This section determines, by AM05 calculations in SIESTA 5.4.2, the strain along [100] under uniaxial stress that brings the minimum direct gap of Cs2TaAgS4 (Fddd) to 2.758 eV with a tolerance of 0.006 eV. Only the settings -1.5, 0, +1.5 and +3 % are available for these runs.

Run one is made at 0 % and gives 2.684 eV.

The value is too low. With only one point there is no indication of direction, so a second run follows at +1.5 %, giving 2.724 eV.

A straight line through the last two runs reaches the target at about +2.8 %. The nearest available setting is +3 %, which gives 2.759 eV.

The target is reached to within tolerance, and the search ends.

The table below gives each of the runs described above, in the order in which they were completed.

```
strain (%)  minimum direct gap (eV)
0                             2.684
1.5                           2.724
3                             2.759
```